The pressure is varied until the lattice parameter a of GaN (zinc blende) equals 4.514 Å to within 0.003 Å. Each run is a calculation with PBE in CP2K 2026.2. Runs can be carried out at 0, 2, 4, 6 and 8 GPa only.

The first run, at 0 GPa, gives 4.563 Å. The present value is too high. As pressure usually shortens the lattice parameters, the appropriate next setting is 2 GPa. The calculation at this setting gives 4.546 Å. The straight line through the two latest results crosses the target at about 5.8 GPa. Accordingly, the next run is made at 6 GPa, the closest available setting. It gives 4.514 Å. The run at 6 GPa gives 4.514 Å, which satisfies the target of 4.514 Å. The search is complete after three runs.